The question is which of 11 films that contain vanadium reaches an ionisation energy of 6.75 eV to within 0.10 eV. Candidates are calculated one after another with PBEsol in the unnamed code. Values of band gap from earlier calculations are given for all candidates in the table below.

```json
[
  {"candidate": "YVO4(101)", "crystal structure": "I4_1/a", "film": "9.1 Å", "band gap (eV)": 3.011},
  {"candidate": "BiVO4(100)", "crystal structure": "P4/nbm", "film": "8.4 Å", "band gap (eV)": 1.364},
  {"candidate": "V2CuO6(100)", "crystal structure": "P-1", "film": "13.8 Å", "band gap (eV)": 0.460},
  {"candidate": "Mg2V2O7(110)", "crystal structure": "C2/m", "film": "5.0 Å", "band gap (eV)": 2.777},
  {"candidate": "VTlO3(010)", "crystal structure": "Pbcm", "film": "16.4 Å", "band gap (eV)": 2.657},
  {"candidate": "Ca2VN3(001)", "crystal structure": "C2/c", "film": "11.5 Å", "band gap (eV)": 1.589},
  {"candidate": "VTl2CS(11-20)", "crystal structure": "P-6m2", "film": "3.5 Å", "band gap (eV)": 0.332},
  {"candidate": "Li2VAlO4(100)", "crystal structure": "Pmmn", "film": "8.1 Å", "band gap (eV)": 0.169},
  {"candidate": "MgVO3(110)", "crystal structure": "Cmcm", "film": "9.3 Å", "band gap (eV)": 0.443},
  {"candidate": "Na3VO4(100)", "crystal structure": "I-42m", "film": "5.0 Å", "band gap (eV)": 2.832},
  {"candidate": "NbVO5(010)", "crystal structure": "Cm", "film": "9.2 Å", "band gap (eV)": 1.661}
]
```

Earlier work on films that contain vanadium shows that a larger band gap is mostly found together with a higher ionisation energy, and this is used to direct the search.

BiVO4(100) is calculated first, giving an ionisation energy of 6.96 eV.

Since the value lies above the target, V2CuO6(100) is chosen for its smaller band gap of 0.460 eV. Its result is 6.72 eV.

The result matches the target of 6.75 eV, so this crystal is the one looked for, found after two runs.